This part of the report searches for the strain along [11-20] under uniaxial stress that gives NbMo3C2N2 (P3m1) a transverse strain of -0.330 %, within 0.040 %, based on calculations with PBEsol in Quantum ESPRESSO. Only the settings -1.6, -0.8, +0.8 and +1.6 % were available for the runs.

At +0.8 %, the first calculation gives -0.172 %. Physics gives a clear hint here: a crystal that is stretched in one direction usually shrinks across it. With the value too high, the next setting to try was +1.6 %, and it produced -0.343 %. That is within the tolerance, so this run concluded the search.